Search for the share of Hf replaced by Zr that gives Hf3Sn3N8 (R-3m) the wanted lattice parameter c

Here the question is at what share of Hf replaced by Zr the lattice parameter c of Hf3Sn3N8 (R-3m) comes to 15.8761 Å within 0.0060 Å, and it is answered by PBE calculations run in CP2K. Only the settings 0, 33.3, 66.7 and 100 % were accessible in the calculations.

The first run, at 0 %, gives 15.7503 Å. At the outermost setting the value already fell short of the target, which leaves settings on one side only. Of these, 33.3 % is run next, with a result of 15.7897 Å. Still short of the target, the search continues further on at 66.7 %, where the result is 15.8325 Å. A further step in the same direction, to 100 %, gives 15.8751 Å. That is close enough to 15.8761 Å, and the search concludes after four runs.

Listed in the following table, in the order in which they were carried out, are all runs described above.

```
share replaced (%),c (Å)
0,15.7503
33.3,15.7897
66.7,15.8325
100,15.8751
```